Let us find the pressure at which ScInSeO2 (P2/m) reaches a density of 5.88 g/cm³, to within 0.05 g/cm³. We try settings one at a time, calculating each with SIESTA at the AM05 level. For this exercise, a calculation can be done at 0, 5, 10, 15 and 20 GPa, but not in between or beyond these values.

The first run, at 15 GPa, gives 6.11 g/cm³.

With the result too high, we use a piece of physics: pressure raises the density. That puts the next setting at 10 GPa, and the calculation gives 5.89 g/cm³.

This meets the target of 5.88 g/cm³ within the tolerance, which took two runs in all.